Mean nearest-neighbour distance among crystals that contain cobalt

Among 14 crystals that contain cobalt, one is sought whose mean nearest-neighbour distance equals 2.508 Å, to within 0.003 Å. Candidates are calculated one after another with MEAM, using LAMMPS. The candidates and their known values of the mean atomic mass are presented in the following table.

```
candidate   structure  mean atomic mass (u)
CoPd             C2/m                  82.7
Fe3Co2Ni        P-3m1                  57.3
Co6Cu            R-3m                  59.6
Fe4Co          I4/mmm                  56.5
MnFe2Co          Imm2                  56.4
FeCo2       CdI2 type                  57.9
Fe3Co            Pmma                  56.6
FeCo2Ni2       I4/mmm                  58.2
Mn2Fe4CoNi       Pmmm                  56.4
MnCo3            Pmm2                  57.9
MnCo4Ni3        P-4m2                  58.3
Co5Pd           P-6m2                  66.8
MnFe2Co          C2/m                  56.4
Fe2CoNi3           C2                  57.8
```

Among crystals that contain cobalt, previous calculations indicate that a higher mean atomic mass generally accompanies a larger mean nearest-neighbour distance. The search is directed accordingly. The search begins with MnCo4Ni3, for which the calculation gives 2.497 Å. As the result is too low, Co6Cu is chosen next, its mean atomic mass of 59.6 u being higher. It produces 2.497 Å. Because this value is below the target, the next calculation concerns Co5Pd, whose mean atomic mass is higher, at 66.8 u. It returns 2.501 Å. Since the value falls short of the target, the search turns to a crystal with a higher mean atomic mass, namely CoPd (82.7 u). The result is 2.583 Å. Taken together with the guiding rule, the results place the mean atomic mass of the desired crystal between 66.8 u and 82.7 u, in keeping with the target of 2.508 Å. No candidate yet to be examined has a mean atomic mass in this range, and the search therefore concluded without a result. Of the crystals computed, Co5Pd came closest, with 2.501 Å.